# Mean nearest-neighbour distance of InGeTe3 (P-31m) as a function of biaxial strain in the (0001) plane

Calculations with rev-vdW-DF2 in VASP 6.6.1 are used to find the biaxial strain in the (0001) plane at which the mean nearest-neighbour distance of InGeTe3 (P-31m) comes to 2.662 Å, allowing a deviation of 0.001 Å. Only the settings -0.5, 0, +0.5 and +1 % are accessible to calculation.

Starting at +1 %, one obtains 2.666 Å. At this stage the result is too high. It is known that stretching a crystal usually moves its atoms apart, and the search therefore moves to 0 %, where the value is 2.658 Å. On a linear estimate from the preceding two runs, the target should be met near +0.50 %. The next run is at +0.5 %, the nearest setting available, and gives 2.662 Å. This value lies within the tolerance, so no further runs are needed.